Tuning the volume per atom of SiGe4Sn3 (P3m1) by share of Ge replaced by C

For SiGe4Sn3 (P3m1), the share of Ge replaced by C is varied until the volume per atom is within 0.600 Å³ of 18.049 Å³. The runs use PET-OMat-S in UPET. Results can be obtained for 0, 50, 75 and 100 %, and for no setting in between or beyond.

The search begins at 50 %, which gives 20.561 Å³.
A second run at 100 % is needed to establish the direction, since the first value is too high. It gives 15.007 Å³.
Fitting a straight line to the last two results puts the target near 73 %. The run is made at 75 %, the nearest available setting, giving 17.699 Å³.
This meets the target within the tolerance. The search ends after three runs.